Target: a lattice parameter b of 8.235 Å, within 0.005 Å, for CdSiAsP (Cc). Setting varied: share of Si replaced by Ge. Method: PBEsol in VASP 6.6.1. Only the settings 0, 25, 50, 75 and 100 % can be computed.

Starting at 25 %, the value is 8.186 Å.

One run cannot show the direction for a value below the target. A run at 75 % is added and gives 8.232 Å.

The value falls within the tolerance, and no further runs are needed.